For Ba2CuAg3O4 (C2/m), we seek the biaxial strain in the (001) plane at which the density equals 6.75 g/cm³ within 0.01 g/cm³, using r2SCAN calculations in VASP 6.6.1. For reference, the available settings are -1.2, 0, +1.2 and +2.4 %, and no others.

Starting at 0 %, the calculation gives 6.68 g/cm³. The current value is too low. From physics, stretching a crystal usually lowers its density, so the search steps to −1.2 %. This gives 6.76 g/cm³. The result meets the target within the tolerance, which ends the search after two runs. For reference, interpolating the results gives about −1.05 % as the setting for exactly 6.75 g/cm³.